### The strain along [100] under uniaxial stress at which FeNi (P4/mmm) reaches a given volume per atom

We seek the strain along [100] under uniaxial stress at which FeNi (P4/mmm) has a volume per atom of 11.203 Å³, to within 0.005 Å³, and determine it with optB88-vdW calculations in SIESTA. For this question the available settings are 0, +0.5, +1 and +1.5 %, and the answer must be drawn from among them.

At 0 %, the starting point, the result is 11.178 Å³. It helps here to recall that stretching a crystal usually gives it more volume. The value obtained so far is too low, so the next run uses +0.5 %, on the side this indicates, and yields 11.206 Å³. The result meets the target of 11.203 Å³ within the tolerance, which ends the search after two runs.